Here we search 11 crystals of two elements for a band gap of 4.209 eV, allowing 0.200 eV. The calculations use PBE0 in Quantum ESPRESSO 7.5 and treat one candidate at a time. All structures had first been relaxed with PBE, and the calculations were then done on those structures. The following table shows the mean atomic mass for all candidates, taken as known.

\begin{tabular}{lrr}
\hline
candidate & structure & mean atomic mass (u) \\
\hline
SiO2 & P4\_12\_12 & 20.03 \\
CsCl & CsCl type & 84.18 \\
ScN & rock salt & 29.48 \\
ScN & zinc blende & 29.48 \\
SiO2 & Pna2\_1 & 20.03 \\
SiO2 & rutile & 20.03 \\
LiCl & wurtzite & 21.20 \\
SiO2 & C222\_1 & 20.03 \\
CsH & CsCl type & 66.96 \\
KF & rock salt & 29.05 \\
ZrO2 & fluorite & 41.07 \\
\hline
\end{tabular}

The choice is guided by what earlier results show for crystals of two elements. Within this group, a higher mean atomic mass mostly comes with a smaller band gap.

1. We begin with ZrO2, which gives 5.741 eV.
2. The result is above the target. We therefore choose a candidate with a higher mean atomic mass, namely CsH at 66.96 u, and obtain 4.169 eV.

With this, the target of 4.209 eV is met, and the search among the crystals ends.